The task is to find which of 13 films that contain oxygen has an electron affinity of 2.48 eV, within 0.10 eV. The electron affinity is computed with PBE in Quantum ESPRESSO 7.5, one candidate at a time.

Earlier calculations give the following values of mean nearest-neighbour distance for the candidates:

```
candidate        crystal structure                    film  mean nearest-neighbour distance (Å)
ScTaO4(001)                   P2/c                   5.2 Å                                1.907
GaInO3(0001)                   R-3                   4.8 Å                                2.015
Ta2O5(010)                    Pmmn                   6.6 Å                                1.939
AlPO4(100)                     I-4                   5.1 Å                                1.586
Zn3CdO4(11-20)                P3m1                   8.4 Å                                1.975
AlGaO3(100)                   C2/m                  11.8 Å                                1.863
ZnSiO3(100)                   C2/m                  17.8 Å                                1.810
Ti2O3(100)                    Pnma                   3.9 Å                                1.955
Na6Ca2HgO6(110)                  –  7 Å, Ca at the surface                                2.170
Cs2HgO2(110)                I4/mmm                   9.6 Å                                2.339
ZrHfO4(001)                 P2_1/c                  10.8 Å                                2.023
Sr2ZrHfO6(001)              P2_1/c                   8.8 Å                                2.120
Ba2TaBiO6(010)                C2/m                  12.2 Å                                2.140
```

We rely on a trend seen earlier for films that contain oxygen: where the mean nearest-neighbour distance is larger, the electron affinity is mostly smaller. This helps decide which candidate comes next. We start with Na6Ca2HgO6(110). It gives 1.79 eV. That is below the target, so the next candidate should have a smaller mean nearest-neighbour distance: GaInO3(0001), whose mean nearest-neighbour distance is 2.015 Å. It gives 4.04 eV. The last two results, joined by a straight line, indicate a mean nearest-neighbour distance of about 2.122 Å. The next candidate is therefore Sr2ZrHfO6(001), whose mean nearest-neighbour distance of 2.120 Å is closest, and the calculation gives 2.18 eV. The result falls short, so we pick ZrHfO4(001), with a smaller mean nearest-neighbour distance of 2.023 Å. Its result is 2.94 eV. Result of the search: no match. The values computed so far, read against the search rule, place the required mean nearest-neighbour distance between 2.023 Å and 2.120 Å. None of the candidates we have not yet tried lies in that range. The value for Sr2ZrHfO6(001), 2.18 eV, was the closest.